The question was which of 11 crystals of space group Pmma would give a formation energy of -0.453 eV/atom, with a tolerance of 0.100 eV/atom. Candidates were calculated one after the other with MACE-MPA-0 in MACE.

We started from the mean nearest-neighbour distance of the candidates, which earlier calculations had already provided, as given below.

\begin{tabular}{lr}
\hline
candidate & mean nearest-neighbour distance (Å) \\
\hline
AgAu3Sn4 & 2.867 \\
LaTiNO2 & 2.086 \\
KCaIBr2 & 3.039 \\
YHfNO2 & 2.098 \\
LaHfNO2 & 2.153 \\
ZnGeSnO4 & 2.067 \\
LaZrNO2 & 2.155 \\
ZrAlFe4 & 2.510 \\
AgMo & 2.675 \\
InPd2Sb & 2.764 \\
YZrNO2 & 2.112 \\
\hline
\end{tabular}

Previous results for crystals of space group Pmma pointed to a higher formation energy in those with a larger mean nearest-neighbour distance, and this served as the guide for the search.

1. We started with YZrNO2, which gave -2.495 eV/atom.
2. Since the value was too low, the next candidate had a larger mean nearest-neighbour distance. This was InPd2Sb, with a mean nearest-neighbour distance of 2.764 Å, and it gave -0.465 eV/atom.

This crystal met the requirement, and no further candidates were checked.